## Determination of the biaxial strain in the (10-10) plane that yields a target mean nearest-neighbour distance in PtPb (NiAs type)

For PtPb (NiAs type), the biaxial strain in the (10-10) plane is sought that yields a mean nearest-neighbour distance of 2.810 Å, with a tolerance of 0.002 Å. Answers are obtained from PBE calculations carried out with VASP. The available runs are restricted to settings of -1, -0.5, 0, +0.5 and +1 %.

The first run, at 0 %, gives 2.828 Å.

The current value is too high. As stretching a crystal usually moves its atoms apart, the appropriate next setting is -0.5 %, for which the calculation returned 2.820 Å.

A linear estimate from the last two runs gives about -1.12 %. The nearest setting that can be used is -1 %, yielding 2.811 Å.

The value thus meets the target of 2.810 Å within the stated tolerance, and the search ends here after three runs.